For LuAuSn (P6_3mc), we search for the pressure that gives a mean nearest-neighbour distance of 2.8227 Å within 0.0020 Å, using WC in SIESTA 5.4.2. For this question, the data set offers runs at 0, 1.5, 3, 4.5 and 6 GPa and nowhere else.

A first run at 1.5 GPa returns 2.8121 Å. Because the value is too low and pressure usually brings the atoms closer together, the search chooses 0 GPa next. That run returns 2.8234 Å. That matches the target of 2.8227 Å within the tolerance, and the search ends after two runs.